The question here is at which thickness of a film with (11-20) faces the band gap of Hg2TeSe (P3m1) reaches 1.76 eV, within 0.06 eV. Calculations with HSE06 in the unnamed plane-wave code answer it. For the crystal structures, a relaxation with another method, PBEsol, was done first. Since the calculations can only be done at 4.5, 6.7, 8.9 and 11.2 Å, the question really comes down to which of these settings gets closest.

At 8.9 Å, the starting point, the result is 1.43 eV. Too low so far. To see which way the value moves, a second run was made at 11.2 Å, with the result 1.12 eV. The direction was wrong, so the next setting lies on the other side: 6.7 Å, with the result 1.74 eV. This result is within the tolerance, which ends the search.